Calculations with GFN1-xTB in tblite determine the biaxial strain in the (100) plane at which the in-plane stress of Si2GeN4 (Pm) comes to 2.846 GPa, within 0.300 GPa. Settings other than -1, -0.5, +0.5 and +1 % are not available.

A first run at -1 % yields -3.024 GPa.

With the value too low and given that more stretching needs more tensile stress, the next run uses +0.5 %. It gives 1.472 GPa.

The last two runs, joined by a straight line, reach the target at about +0.96 %. The run at +1 %, the nearest setting, yields 2.903 GPa.

With 2.903 GPa at +1 %, the target is reached after three runs.